One candidate at a time, the volume per atom of 8 crystals that contain palladium is calculated with MS-PBEl in VASP until one lies within 0.3 Å³ of 22.4 Å³. Already known for all candidates, the mean atomic mass is listed below.

```
candidate         mean atomic mass (u)
Pd3Si2 (P-3m1)                    75.1
In4AuPd (P4/mmm)                 127.1
PdRu (P-3m1)                     103.7
In4NiPd (P4/mmm)                 104.1
In7Au4Pd (P-43m)                 141.5
Au3Pd (Pmm2)                     174.3
In4CoPd (P4/mmm)                 104.1
AlPd4 (I4/m)                      90.5
```

Guiding the choice is a trend seen in earlier results for crystals that contain palladium, where a higher mean atomic mass mostly goes with a larger volume per atom.

1. First in line is AlPd4, whose volume per atom is 14.5 Å³.
2. Since the result is below the target, the next candidate has a higher mean atomic mass. The choice is In7Au4Pd (141.5 u), which gives 22.7 Å³.

Thus the crystal being looked for is found after two runs.